Strain along [110] under uniaxial stress as a control on the density of ZrAgGe (I4/mmm)

Using PBEsol in GPAW 26.7.0, we searched for the strain along [110] under uniaxial stress giving a density of 8.431 g/cm³ for ZrAgGe (I4/mmm), to within 0.004 g/cm³. The search was limited to the settings for which runs were possible, namely -0.5, 0, +0.5 and +1 %.

The first run, at 0 %, gave 8.402 g/cm³.

Because stretching a crystal usually lowers its density, and the value so far was too low, we moved to -0.5 %. It gave 8.430 g/cm³. The value was within the tolerance, which ended the search.